### Finding the biaxial strain in the (0001) plane that gives GaGe2SbTe5 (P3m1) a desired density

This section seeks the biaxial strain in the (0001) plane at which GaGe2SbTe5 (P3m1) attains a density of 6.456 g/cm³, to within 0.010 g/cm³, using rev-vdW-DF2 as implemented in VASP 6.6.1. Calculations are available only at -2, -1, 0, +1 and +2 %, so the answer can be given only in terms of these settings.

Starting at 0 %, the first run returns 6.335 g/cm³.

The present value is too low. Given that stretching a crystal usually lowers its density, the appropriate step is towards -2 %, and the run at that setting returned 6.458 g/cm³. This lies within the tolerance of the target, and the search therefore ends here.